For Cu3Ag2Se4 (P-43m), the biaxial strain in the (001) plane giving a volume per atom of 22.217 Å³ within 0.010 Å³ is located by calculations with SevenNet-l3i5 in SevenNet. Runs can be performed at -1.6, -0.8, 0, +0.8 and +1.6 %, and at no other setting.

Starting at 0 %, the calculation returns 22.140 Å³. It is known that stretching a crystal usually gives it more volume. As the value was too low, the search moved to +1.6 %, and the result was 22.238 Å³.

The runs at 0 % and +1.6 % enclose the target, so the next run is placed at +0.8 %, yielding 22.185 Å³. The target of 22.217 Å³ falls between the results for +0.8 % and +1.6 %, which are neighbouring settings. Both results miss it by more than the tolerance. The nearest is +1.6 %, which gives 22.238 Å³. On a straight line between the two, the target corresponds to roughly +1.28 %.